TeO3 (R-3c): biaxial strain in the (10-10) plane required for a given strain normal to the plane

Calculations with PBEsol in the unnamed plane-wave code were used to find at which biaxial strain in the (10-10) plane the strain normal to the plane of TeO3 (R-3c) came to 0.44 %, within 0.09 %. The available settings were limited to -1.6, -0.8, +0.8 and +1.6 %, and no runs were made at other values.

At -1.6 %, the starting point, the result was 1.01 %. +0.8 % was tried next and gave -0.44 %. It had been chosen because the value was too high and because a crystal that is stretched in a plane usually gets thinner across it. The straight line through the two most recent results crossed the target near -0.66 %. At -0.8 %, the nearest available setting, the result was 0.48 %. This lay within the tolerance, and no further settings were tried.